We want to find the biaxial strain in its plane at which NbSe2 (single layer) has a minimum optical phonon frequency of 127.45 cm⁻¹, give or take 0.50 cm⁻¹. To get there we run PBE calculations in CP2K 2026.2. The settings we can run are -2.4, -1.2, 0, +1.2 and +2.4 %, and those are the only ones available to us.

First we try -2.4 %. The result is 128.75 cm⁻¹. Starting at the edge of the available settings gave a value above what we want. Nothing lies past that edge, so the search can only continue inward, with 0 %. That run gives 124.71 cm⁻¹. Putting a straight line through the last two results puts the target at roughly -1.6 %. The closest setting is -1.2 %, and there we get 127.13 cm⁻¹. This is close enough to 127.45 cm⁻¹, and we can stop after three runs.